This section determines the biaxial strain in the (111) plane that brings the in-plane stress of CuI (zinc blende) to -1.7 GPa within 0.2 GPa. The calculations use PET-MAD-S 1.6 in UPET 0.3.1. The setting must come from the list -2, -1, +1 and +2 %, as these are the only values at which a run is possible.

We begin at +1 % and obtain 0.8 GPa. So far the value is too high. Given that more stretching needs more tensile stress, the search turns to -2 %, where the calculation yields -1.7 GPa. This lies within the tolerance, and the search ends after two runs.